The task is to find the biaxial strain in the plane normal to [001] at which the volume per atom of Cu2ZnSnS4 (I-4) reaches 19.4 Å³, within 0.1 Å³. This is determined by calculations with PBEsol in the unnamed plane-wave code. Runs are limited to 0, +1.5, +2.25 and +3 %.

At +2.25 %, the calculated value is 19.7 Å³. The current result is too high. Since stretching a crystal usually gives it more volume, the next run uses 0 %, on the side this indicates. It gives 19.4 Å³. The deviation from the target is within the tolerance, which ends the search.